This search targets a density of 7.52 g/cm³, within 0.01 g/cm³, for Pb2SeS (R-3m). The variable is the biaxial strain in the (0001) plane, and TPSS calculations in VASP 6.6.1 supply each value. Runs are available at 0, +1.5, +3 and +4.5 % and at no other settings.

A first run at 0 % returns 7.79 g/cm³. The search now has a value that is too high. Because stretching a crystal usually lowers its density, it turns to +3 %, and this run produces 7.60 g/cm³. The two most recent runs define a straight line that meets the target at about +4.3 %. The run at +4.5 %, the nearest available setting, gives 7.52 g/cm³. This is within the tolerance of the target value, so the search ends.